The task is to pick from 12 sheets that contain magnesium the one whose ionisation energy is 6.371 eV, to within 0.100 eV. Each candidate in turn is calculated with PBE+D3(BJ), using GPAW 26.7.0.

We already know the band gaps from earlier calculations. They are:

| candidate | form | band gap (eV) |
|---|---|---|
| Mg2H2O3 | single layer | 2.740 |
| MgZnI4 | 2 layers | 2.016 |
| MgI2 | 2 layers | 3.612 |
| MgCdI4 | 2 layers | 2.300 |
| MgSn2O3 | 2 layers | 1.160 |
| Mg2BrCl3 | single layer | 5.618 |
| MgCdBr2Cl2 | single layer | 3.627 |
| MgGeBr6 | 2 layers | 1.489 |
| MgZnCl4 | 3 layers | 4.505 |
| MgPb3I8 | 2 layers | 2.506 |
| MgCdCl4 | 3 layers | 4.009 |
| CaMg2I6 | 2 layers | 3.606 |

Earlier results on sheets that contain magnesium show band gap and ionisation energy rising together in most cases. So a larger band gap points to a higher ionisation energy.

First comes Mg2H2O3, with a result of 3.827 eV. That is too low. So we take a crystal with a larger band gap: Mg2BrCl3, at 5.618 eV. It gives 7.860 eV. With a straight line through the last two results, we expect the target near a band gap of 4.555 eV. We take MgZnCl4 (4.505 eV) and get 8.085 eV. The result for MgZnCl4 went the wrong way. The band gap does not fully control the result. The search continues. Since the value is too high, the next candidate has a smaller band gap. That is CaMg2I6, with 3.606 eV. Its result is 6.385 eV. That matches the target of 6.371 eV. The search ends here.